Which of 10 crystals that contain magnesium has a bulk modulus of 60.02 GPa, within 3.00 GPa? We calculate the bulk modulus for one candidate at a time with MACE-MPA-0 in MACE 0.3.16. From earlier calculations, the candidates have these formation energies:

```
candidate          formation energy (eV/atom)
MgZnSi2Sb4 (I-4)                        0.008
Li4Mg2SiSn (Cmm2)                      -0.296
MgGa2P2 (R-3m)                         -0.391
Ca2MgS3 (Immm)                         -1.882
MgZn2Se3 (P3m1)                        -0.894
Li4Mg2SiGeO8 (Pm)                      -2.524
Mg5HgTeSe4S (Cm)                       -1.029
MgGe2SnO7 (C2)                         -2.020
Mg3Te2Se (Imm2)                        -1.014
Mg2ZnHgO4 (I4mm)                       -1.751
```

In crystals that contain magnesium, a higher formation energy tends to come with a lower bulk modulus. Earlier results show this, and it steers the next pick.

First comes Li4Mg2SiGeO8, with a result of 85.81 GPa. We need to come down, so we choose Ca2MgS3, whose formation energy is higher, at -1.882 eV/atom. This gives 60.04 GPa. So this crystal is the one. The search took two runs.